Finding the pressure at which Hf2Ti3Mo3N8 (Pm) reaches a target volume per atom

At which pressure does the volume per atom of Hf2Ti3Mo3N8 (Pm) reach 10.07 Å³, within 0.03 Å³? Runs with PBE in VASP answer this. Only the settings 0, 5, 10 and 15 GPa are available for calculation, and no values in between can be run.

The first run, at 0 GPa, gives 10.49 Å³. It is known that pressure lowers the volume per atom. Because the current value is too high, the next run used 10 GPa and obtained 10.13 Å³. The result moved the right way, though not far enough. At 15 GPa, the next run gives 9.97 Å³. The search ends without a match. The target of 10.07 Å³ lies between the results for 10 GPa and 15 GPa, which are adjacent settings, yet both miss the tolerance. Of the two, 10 GPa comes closest with 10.13 Å³. Linear interpolation puts the target near 11.9 GPa.

All runs are collected in the following table in the order they were carried out.

| pressure (GPa) | volume per atom (Å³) |
|---|---|
| 0 | 10.49 |
| 10 | 10.13 |
| 15 | 9.97 |